The thickness of a hydrogen-capped film with (11-20) faces at which Si3Ge (P3m1) reaches a target electron affinity

We determine the thickness of a hydrogen-capped film with (11-20) faces for which the electron affinity of Si3Ge (P3m1) equals 3.57 eV within 0.04 eV, and we do so by running PBEsol calculations in VASP 6.6.1. For the geometry, we rely on a prior relaxation with PBE. Our runs are limited to the settings 3.9, 7.8, 11.7 and 15.6 Å.

We start at 11.7 Å and obtain 3.48 eV. Because the result is too low and one run gives no direction, we add a run at 7.8 Å, which yields 3.22 eV. We are moving away from the target, so the next run uses 15.6 Å, on the other side, and gives 3.59 eV. Since the value is within the tolerance, the search ends.